This entry records a search among 11 crystals of four elements for one with a volume per atom of 27.787 Å³, to within 0.500 Å³. Candidates are calculated one after another using PBE+D3(BJ) in VASP.

The candidates and their known values of the mean atomic mass are listed below.

| candidate | structure | mean atomic mass (u) |
|---|---|---|
| GaInTeS | P-6m2 | 86 |
| Al2Ga5InTe8 | P3m1 | 96 |
| WMoSe2S2 | R3m | 84 |
| ReMo3Se3S5 | Pm | 73 |
| W2Sn2SeS7 | P3m1 | 76 |
| In8TeSe4S3 | P3m1 | 91 |
| La3Sc2GaTe9 | P31m | 115 |
| GaB7P4N4 | Pmm2 | 20 |
| Sr2CoBr2O2 | I4/mmm | 61 |
| AsPN2Cl4 | Cm | 34 |
| Sn2TeSeS2 | P3m1 | 85 |

Previous results for crystals of four elements point to a common tendency, namely that a higher mean atomic mass mostly accompanies a larger volume per atom. This informs the choice. For Sn2TeSeS2, the first candidate, the calculation gave 25.093 Å³. Too low. Following the rule of thumb, Al2Ga5InTe8 was chosen next for its higher mean atomic mass of 96 u, and it gave 30.662 Å³. A linear estimate from the last two results placed the target at a mean atomic mass of about 90 u. The nearest candidate left was In8TeSe4S3 (91 u), which gave 28.958 Å³. The value lies above the target. The next calculation was for GaInTeS, which has a lower mean atomic mass (86 u), and the result was 27.998 Å³. This identifies the crystal in question, and no further candidates were examined.